Determination of the share of Hf replaced by Nb at which HfC (rock salt) attains a specified density

This entry determines, by calculations with PBEsol in Quantum ESPRESSO, the share of Hf replaced by Nb that brings the density of HfC (rock salt) to 12.98 g/cm³ within 0.20 g/cm³. Calculations are available at the following settings only: 0, 33.3, 66.7 and 100 %.

The first calculation, at 66.7 %, yields 9.75 g/cm³. The result lies below the target. To learn which way to go, a second calculation is made at 0 %, giving 12.92 g/cm³. This falls within the tolerance of the target, so the search ends.